### Finding the right strain along [010] under uniaxial stress for a chosen volume per atom in AlGaIn2Sb4 (Pmm2)

We set out to find which strain along [010] under uniaxial stress gives AlGaIn2Sb4 (Pmm2) a volume per atom of 31.280 Å³, within 0.040 Å³, by calculating with PBEsol in VASP 6.6.1. Any answer has to come from a short list, since runs are available at -3, -1.5, 0, +1.5 and +3 % and nowhere in between.

A first calculation at 0 % comes out at 31.665 Å³.

At this point the value is too high. It is well established that stretching a crystal usually gives it more volume, so -3 % is the sensible next step. It gives 31.279 Å³.

Close enough to the target of 31.280 Å³, that result ends the search.